# How to screen crystals that contain indium for a target longitudinal speed of sound

This search goes through 12 crystals that contain indium to find one with a longitudinal speed of sound of 3.4 km/s, within 0.1 km/s. The longitudinal speed of sound is calculated with PBE in VASP, one candidate at a time.

The mean atomic mass of each candidate is already known, as listed in the table below.

```
candidate             mean atomic mass (u)
KInSn (half-Heusler)                    91
Al2In2AsP3 (Cmm2)                       56
YScInN3 (P3m1)                          48
InAlSb2 (P3m1)                          96
Al2GaInSb4 (Cm)                         91
NbInPb2O6 (Amm2)                        72
GaIn2Sb2N (P3m1)                        93
YInAg (I4mm)                           104
InI (CsCl type)                        121
InNi (CsCl type)                        87
YInN2 (P4/nmm)                          58
Al3In3Sb2As3P (P31m)                    77
```

For crystals that contain indium, earlier results show a common pattern: when the mean atomic mass is higher, the longitudinal speed of sound is mostly lower. Let's use that to pick candidates. The first candidate is Al2GaInSb4, and its longitudinal speed of sound comes out as 4.1 km/s. That is too high, so next is a crystal with a higher mean atomic mass: InAlSb2, at 96 u. It gives 3.9 km/s. A straight line through the last two results puts the target at a mean atomic mass of about 109 u. Among the crystals left, YInAg comes nearest (104 u), and it gives 3.6 km/s. Because the result is too high, we choose InI, whose mean atomic mass of 121 u is higher. Its result is 2.2 km/s. So far the search has not found a match. From the results and the rule that guided the search, the crystal we want should have a mean atomic mass between 104 u and 121 u, yet none of the remaining candidates falls in that range. The closest result came from YInAg, with 3.6 km/s.